## Finding the biaxial strain in the (100) plane that gives SiGeSn2O8 (I-4) the right volume per atom

Calculations with rigid-ion Morse in LAMMPS are used to track down the biaxial strain in the (100) plane at which the volume per atom of SiGeSn2O8 (I-4) comes to 10.56 Å³, allowing a margin of 0.01 Å³. Because runs can only be performed at -0.75, 0, +0.75 and +1.5 %, the question comes down to choosing among these settings.

Starting at 0 %, the calculation returns 10.49 Å³. So far the result is too low. Physics offers a guide here: stretching a crystal usually gives it more volume. Following that hint, the next run uses +1.5 % and yields 10.66 Å³. A linear estimate from the last two runs points to roughly +0.62 %, so the next run uses the nearest available setting, +0.75 %, and yields 10.56 Å³. The result sits close enough to the target to count as a hit, and the search finishes after three runs.